The question is at which share of S replaced by Te the mean nearest-neighbour distance of PtS (P4_2/mmc) reaches 2.47 Å, within 0.01 Å. Calculations with PET-OMAD-S in UPET answer it. Runs are available only at 0, 25, 50, 75 and 100 %.

The first run, at 100 %, gives 2.61 Å. The starting setting was the most extreme one available. Its value exceeded the target. Settings on the far side do not exist, so the search moved the other way. With 50 %, the value is 2.43 Å. The runs at 50 % and 100 % lie on either side of the target. The next setting, 75 %, lies between them. The result is 2.47 Å. This value lies close enough to the target of 2.47 Å. The search is complete.